### Finding the share of Sn replaced by Sb that gives Ti2Sn (P6_3/mmc) a chosen density of states near the Fermi level

For Ti2Sn (P6_3/mmc), we look for the share of Sn replaced by Sb that gives a density of states near the Fermi level of 0.49 states/eV per atom (within 0.02 states/eV per atom). Calculations with HSE06 in the unnamed code will tell us. Runs are possible at 0, 6.25, 12.5 and 25 %, and at no other setting.

We begin with a run at 25 %. It returns 0.62 states/eV per atom. The first run sat at the edge of the available settings. Its result was too high, so every remaining candidate lies on one side. We try 6.25 % and get 0.55 states/eV per atom. The last step went the right way, but not far enough. So we go further, to 0 %. It gives 0.44 states/eV per atom. So the available settings are not fine enough. The target of 0.49 states/eV per atom falls between the results for 0 % and 6.25 %, two neighbours, and both miss. The closer result is for 0 %: 0.44 states/eV per atom. A linear estimate places the target at about 2.8 %.